Which of 10 crystals that contain cadmium has a bulk modulus of 45.69 GPa, within 1.00 GPa? To find out, the bulk modulus was calculated for one candidate after another with Stillinger-Weber in LAMMPS 22 Jul 2025.

The volume per atom of each candidate is already known from earlier calculations and is listed in the table below.

```
candidate,structure,volume per atom (Å³)
Cd2SeS,P-4m2,26.2
Zn3CdTe4,P-43m,29.7
Cd4TeS3,P-43m,27.0
Zn2CdS3,P6_3mc,21.4
Zn4CdTe2S3,R3m,24.2
Zn4Cd6TeSe3S6,P1,24.4
Cd3Hg3Te4Se2,P3m1,31.7
Cd2SeS,P3m1,26.2
Cd12TeSeS10,P1,25.8
Zn5CdTe3S3,P3m1,24.7
```

In earlier results for crystals that contain cadmium, the volume per atom and the bulk modulus mostly move in opposite directions, with a larger volume per atom going with a lower bulk modulus, and this guided the choice.

For the first candidate, Cd2SeS (P3m1), the bulk modulus is 57.22 GPa. The value is above the target, so the next candidate has a larger volume per atom. This is Cd4TeS3 (27.0 Å³), which gives 55.77 GPa. Since the result is too high, I moved to Zn3CdTe4, whose volume per atom is larger at 29.7 Å³, and this gives 53.54 GPa. As this is too high, a crystal with a larger volume per atom was needed, and Cd3Hg3Te4Se2, at 31.7 Å³, gives 45.78 GPa. This is within the tolerance, so this crystal is the one that was being looked for.